### Searching crystals of space group R-3 for a chosen band gap

The question was which of 12 crystals of space group R-3 reaches a band gap of 1.65 eV within 0.10 eV, and we answered it by calculating one candidate at a time with r2SCAN in VASP.

For each candidate the mean atomic mass was known beforehand, as the table shows.

| candidate | mean atomic mass (u) |
|---|---|
| SiSn3O8 | 42.7 |
| Ni3PtAs8 | 80.9 |
| Ir3RuO8 | 67.1 |
| BaSnO3 | 60.8 |
| MgAg2C2O6 | 32.7 |
| LaFe2BiO6 | 55.6 |
| AgPO3 | 37.4 |
| ZrMnO3 | 38.8 |
| TiZnCl6 | 40.7 |
| LiAlC2O6 | 15.4 |
| Cu2WSnO6 | 52.6 |
| BaTiB2O6 | 30.3 |

Among crystals of space group R-3, a higher mean atomic mass has mostly gone with a smaller band gap in earlier results, and this guides which candidate to try.

For MgAg2C2O6, the first candidate, the band gap is 1.86 eV. This is too high, so we turned to a crystal with a higher mean atomic mass: AgPO3, whose mean atomic mass is 37.4 u, gives 1.62 eV. With this the target of 1.65 eV is met within the tolerance, and this crystal is the answer.